### Finding the share of In replaced by Al that gives InP (zinc blende) a chosen Poisson's ratio

The aim is to find the share of In replaced by Al that gives InP (zinc blende) a Poisson's ratio of 0.2853, to within 0.0010. Runs with PBEsol in Quantum ESPRESSO settle the question. Runs are available only at the following settings: 0, 25, 50, 75 and 100 %.

Starting at 75 %, the calculation gives 0.2822. That is too low. One run does not show which way to go, so a second run follows at 25 %. It gives 0.2904. A straight line through the last two runs reaches the target at about 56 %. The nearest available setting is 50 %, which gives 0.2870. Between 50 % and 75 % there is no available setting, and neither of them comes within the tolerance of the target. The target, 0.2853, still lies between their two results. The closer of the pair is 50 %, at 0.2870, and a straight-line estimate places the target at about 59 %.

The following table gathers every run described so far, listed in the order they were done.

| share replaced (%) | Poisson's ratio |
|---|---|
| 75 | 0.2822 |
| 25 | 0.2904 |
| 50 | 0.2870 |